Calculations with PBE, performed in the unnamed plane-wave code, are used to locate the pressure at which Ge2CO6 (C222) has a volume per atom of 12.86 Å³, within 0.04 Å³. Calculations are available only at the following settings: 0, 2.5, 5 and 7.5 GPa.

An initial run is made at 0 GPa, and it gives 13.41 Å³. It is well established that pressure lowers the volume per atom. As the current result was too high, the setting 2.5 GPa was the sensible next choice, and it returned 13.12 Å³. A straight line through the previous two results meets the target at approximately 4.7 GPa. Running at the nearest available setting, 5 GPa, gives 12.85 Å³. With this result inside the tolerance, the search is complete after three runs.